Out of 9 crystals of space group Pm, which one comes to a Debye temperature of 305.86 K, within 6.00 K? We check the candidates one after another with PBEsol in the unnamed plane-wave code.

The table below collects the volume per atom of each candidate, taken from earlier calculations.

```
candidate	volume per atom (Å³)
GaInAsP	23.942
Pd3PtSi4	14.631
HfSi7C8	10.968
MgMnCu4Si2S8	18.032
AlGaAsP	21.478
HfSi4GeN8	11.696
YScAlGaN4	13.133
Ba4ClF7	20.191
Mg4TeS3	24.814
```

The choice is guided by a pattern seen earlier in crystals of space group Pm. Those whose volume per atom is larger mostly have a lower Debye temperature.

The search begins with YScAlGaN4, giving 425.57 K.

The result is above the target, so we turn to a crystal with a larger volume per atom, namely Pd3PtSi4 (14.631 Å³), which gives 388.69 K.

A linear estimate from the last two results points to a volume per atom near 17.995 Å³. Of those still untested, MgMnCu4Si2S8 is closest at 18.032 Å³, and it comes out at 356.51 K.

On a straight line through the last two results, the target falls at a volume per atom of about 23.385 Å³. So we try GaInAsP, the closest one left at 23.942 Å³, and get 308.12 K.

This crystal fits the target of 305.86 K, and the search ends here.